Which of 9 crystals of space group I4_1/amd has a maximum zone-centre phonon frequency without LO shift of 338 cm⁻¹, within 20 cm⁻¹? We calculate the maximum zone-centre phonon frequency without LO shift with PET-OMAD-S in UPET, one candidate at a time.

Earlier calculations provide the volume per atom of every candidate, as listed here.

```
candidate	volume per atom (Å³)
HfO2	13.8
ScPO4	10.5
LiAg	15.5
CaWO4	14.9
ZrO2	14.2
TiO2	11.3
ZrCO4	9.3
Si	15.0
LiInO2	10.9
```

For crystals of space group I4_1/amd, earlier results point to an opposite trend: a larger volume per atom mostly means a lower maximum zone-centre phonon frequency without LO shift. That trend guides our choice.

Our first calculation is for HfO2, with a result of 639 cm⁻¹. The value lies above the target, so we turn to Si, whose volume per atom of 15.0 Å³ is larger. It comes out at 341 cm⁻¹. That makes this crystal the one we wanted, and the search is done.